## Which of the crystals that contain lead has the wanted minimum direct gap

Among 10 crystals that contain lead, which one has a minimum direct gap of 0.287 eV, within 0.030 eV? Calculations with LDA in GPAW 26.7.0 with local orbitals check one candidate at a time. The crystal structures were relaxed beforehand with a different method, r2SCAN+rVV10.

The candidates and their known mean atomic mass are listed here.

| candidate | structure | mean atomic mass (u) |
|---|---|---|
| ScPbPI2 | P-6m2 | 107.4 |
| Pb2TeSe | Pmn2_1 | 155.2 |
| BePbS2 | P-6m2 | 70.1 |
| SnPbSeS | Amm2 | 109.2 |
| Pb4TeSe2S | Pm | 143.3 |
| Pb4Se3S | Pmm2 | 137.2 |
| Pb4Te2SeS | Pm | 149.4 |
| Pb8Te3Se4S | Pm | 149.3 |
| YPbPI2 | P-6m2 | 116.2 |
| CdPbO2 | P4/nmm | 87.9 |

We choose by mean atomic mass. For crystals that contain lead, a higher mean atomic mass has mostly gone with a smaller minimum direct gap. Start with SnPbSeS. The result is 0.608 eV. Too high. Next is Pb4Se3S, whose mean atomic mass is higher (137.2 u). The result is 0.268 eV. This crystal fits. The search stops here.